# The biaxial strain in the (111) plane at which Ru (fcc) reaches the strain normal to the plane I was after

My question here is simple: what biaxial strain in the (111) plane brings the strain normal to the plane of Ru (fcc) to 0.31 %, give or take 0.03 %? To find out, I ran GFN1-xTB calculations in tblite 0.8.0. I could only run the calculations at -1, -0.5, +0.5 and +1 %, so the answer has to come from those settings.

My first run, at +0.5 %, gives -0.17 %.

So far the value was too low. It is well established that a crystal that is stretched in a plane usually gets thinner across it, so the next setting to try was -1 %, and it gave 0.33 %. Since this is within the tolerance, there was no need for another run.